### Adjusting the strain along [100] under uniaxial stress to obtain a chosen volume per atom for GaAlAs2 (Cm)

This study searches for the strain along [100] under uniaxial stress that brings the volume per atom of GaAlAs2 (Cm) to 23.73 Å³, to within 0.01 Å³, using CHGNet 0.3.0 calculations in the chgnet package. Runs can be performed at -1.5, -0.75, 0, +0.75 and +1.5 %, and at no settings in between.

A first calculation at 0 % returns 23.69 Å³. At this point the result is too low. It is known that stretching a crystal usually gives it more volume. This points the search toward +0.75 %, where the value is 23.72 Å³. The value is close enough to the target, and the search ends after two runs.